One at a time, candidates from 10 crystals that contain indium are calculated with GFN1-xTB in tblite 0.8.0, until one shows a maximum zone-centre phonon frequency without LO shift of 345.7 cm⁻¹ within 8.0 cm⁻¹. The following values of bulk modulus come from earlier calculations on the candidates.

| candidate | bulk modulus (GPa) |
|---|---|
| In5As2P3 (R3m) | 61.2 |
| Al2Ga3InP6 (Cm) | 70.8 |
| In3AsP2 (Imm2) | 62.3 |
| InB5As3N3 (Cm) | 125.9 |
| Al2In3P5 (Imm2) | 69.4 |
| In4As2PN (I-4) | 60.3 |
| Ga2In5As3P4 (R3m) | 63.0 |
| ScGa6InN8 (P-42m) | 101.0 |
| Ga3InSbN3 (Pmm2) | 93.7 |
| AlGa2In3P6 (Cm) | 70.2 |

For crystals that contain indium, earlier results suggest that the maximum zone-centre phonon frequency without LO shift is mostly higher where the bulk modulus is higher. The choice of candidates follows this trend.

For the first candidate, Ga3InSbN3, the result is 495.6 cm⁻¹. Too high, so Al2Ga3InP6 is tried next, with a lower bulk modulus of 70.8 GPa. Its result is 396.3 cm⁻¹. The result is above the target. The next candidate, Al2In3P5, has a lower bulk modulus of 69.4 GPa and gives 399.8 cm⁻¹. This step, to Al2In3P5, went against the rule of thumb and away from the target. The bulk modulus is therefore not everything, and the search continues. To bring the value down, a crystal with a lower bulk modulus is chosen: Ga2In5As3P4, at 63.0 GPa. It gives 364.5 cm⁻¹. Since the value is too high, the search turns to a lower bulk modulus, choosing In5As2P3 (61.2 GPa). It gives 345.3 cm⁻¹. This is the crystal the search was looking for, found after five runs.